The aim was a band gap of 0.944 eV for CuHClF (R3m), within 0.008 eV, by varying the biaxial strain in the (0001) plane. Calculations used LDA in VASP. All structures were first relaxed with PBE+D3(BJ). Only -1, 0, +1 and +2 % are available as settings for the runs.

The first run, at -1 %, gives 1.031 eV. Since the first run used an extreme setting and came out too high, the search could only continue in one direction. 0 % was next and gave 0.999 eV. From a straight line through the last two results, the target lies at about +1.7 %. At +2 %, the closest setting, the value is 0.924 eV. A straight line through the last two runs points to about +1.5 %. The run at +1 %, the nearest setting, gives 0.962 eV. Neither +1 % nor +2 % gives a result within the tolerance, although the two settings are neighbours and the target of 0.944 eV lies between their results. The best result is 0.962 eV, for +1 %. A straight line through both results reaches the target at roughly +1.5 %.